Screening crystals of three elements by density

Which of 11 crystals of three elements has a density of 4.3 g/cm³, within 0.2 g/cm³? To answer this, PBE calculations in VASP 6.6.1 were run for one candidate at a time. Known values of the mean atomic mass for the candidates were as follows.

```
candidate  structure  mean atomic mass (u)
GaBAs4         F-43m                    63
HoHgF4         F-43m                    74
K3RuW          P-6m2                    80
Mg2CdSe3        P3m1                    66
Si2SnSe6       Fm-3m                    72
BaTl3B         Pm-3m                   152
AlGa3N2       P6/mmm                    44
KAgF2           R-3m                    46
Al3Ga2P5          C2                    38
BeCd3S4         P4mm                    59
ZrNb2N3        P-3m1                    53
```

Earlier results for crystals of three elements showed that those with a higher mean atomic mass mostly had a higher density. This trend guided the choice of candidates.

1. The first candidate was GaBAs4, with a calculated density of 5.2 g/cm³.
2. Above target, so the search moved to a lower mean atomic mass: KAgF2 (46 u) gave 4.3 g/cm³.

It matched 4.3 g/cm³ within the tolerance, which identified it as the crystal looked for. The search took two runs.